The task: among 12 films that contain sulfur, find a crystal with an ionisation energy of 5.419 eV, within 0.050 eV. CP2K 2026.2 with LDA calculates one candidate after another. Before these calculations, the crystal structures were relaxed with PBE. Earlier calculations give the band gap of each candidate, as the following table lists.

| candidate | crystal structure | film | band gap (eV) |
|---|---|---|---|
| Sc4Se2SO3(100) | C2 | 4.4 Å | 1.58 |
| ZnCdHgS3(11-20) | P3m1 | 8.2 Å | 1.31 |
| TiSnS4(110) | Imma | 7.6 Å | 0.51 |
| ZnCd3Se2S2(010) | Cm | 6.3 Å | 1.56 |
| CuAsS(010) | Pnma | 5.7 Å | 0.87 |
| BiSbTe2S(010) | C2/m | 4.2 Å | 1.26 |
| Na2SO4(001) | Fddd | 12.5 Å | 4.42 |
| Pb2SeS(110) | P4mm | 9.2 Å | 0.83 |
| Zn4TeSeS2(010) | Cm | 10.1 Å | 1.77 |
| MgZnSeS(11-20) | P3m1 | 6.0 Å | 2.49 |
| In2Te2S(010) | Cm | 8.5 Å | 1.15 |
| In2CS(11-20) | R3m | 3.8 Å | 0.96 |

Earlier results for films that contain sulfur show that those with a larger band gap mostly have a higher ionisation energy, and this guides the choice of the next candidate.

For Pb2SeS(110), the first candidate, the calculated ionisation energy is 4.920 eV. A larger band gap should raise the value, so we try Zn4TeSeS2(010) (1.77 eV) and find 5.745 eV. A straight line through the last two results puts the target at a band gap of about 1.40 eV. Among the crystals left, ZnCdHgS3(11-20) comes nearest with 1.31 eV, and it gives 6.011 eV. The value for ZnCdHgS3(11-20) moves the wrong way. Clearly the band gap is not all that counts. A smaller band gap should bring the value down, so we try CuAsS(010) (0.87 eV) and find 5.052 eV. A linear estimate from the last two results points to a band gap near 1.04 eV. The closest remaining candidate is In2CS(11-20) (0.96 eV), which yields 5.440 eV. The crystal thus fulfils the condition, and the search ends after five runs.